### Density of states near the Fermi level of crystals of space group I4/m: selection of a candidate

The density of states near the Fermi level of 11 crystals of space group I4/m is calculated one candidate after another with PBE in VASP 6.6.1, until one is within 0.010 states/eV per atom of 0.274 states/eV per atom.

The table below lists the mean nearest-neighbour distance of each candidate, taken from earlier calculations.

```
candidate  mean nearest-neighbour distance (Å)
Sn4O5                                    2.231
Hf5Te4                                   2.940
Nb5As4                                   2.672
CrAu4                                    2.878
Sr2TiNbO6                                2.139
ScHf4N5                                  2.258
Li4NbO4                                  1.944
HfTi4N5                                  2.113
Sr2ZrNbO6                                2.167
Ca2VSbO6                                 2.082
Sr2HfNbO6                                2.169
```

For crystals of space group I4/m, earlier results indicate that the density of states near the Fermi level is mostly higher when the mean nearest-neighbour distance is larger. This rule guided the next choice.

Hf5Te4 is calculated first. Its density of states near the Fermi level is 0.546 states/eV per atom.

Because the result is too high, ScHf4N5 is calculated next, as its mean nearest-neighbour distance of 2.258 Å is smaller. It gives 0.268 states/eV per atom.

The result matches the target of 0.274 states/eV per atom, so this is the crystal sought. The search took two runs.